The biaxial strain in the (001) plane needed for a target strain normal to the plane in RuSb2 (Pnnm)

The question for this entry: at which biaxial strain in the (001) plane does the strain normal to the plane of RuSb2 (Pnnm) reach −0.902 %, within 0.100 %? We answer it with PBE calculations in VASP. The setup allows runs at -2.4, -1.2, +1.2 and +2.4 % and at nothing in between.

Our first setting is −2.4 %. It gives 1.509 %. The value so far is too high. Since a crystal that is stretched in a plane usually gets thinner across it, the next setting to try is +1.2 %, which gives −0.589 %. Going further in the same direction, we run at +2.4 % and obtain −1.104 %. We stop here with no setting that works. The results for +1.2 % and +2.4 % lie on either side of −0.902 %, and these two settings are next to each other, so there is nothing in between to try. Neither is within the tolerance. The closest is +2.4 %, giving −1.104 %, and a straight line between the two results crosses the target at about +1.9 %.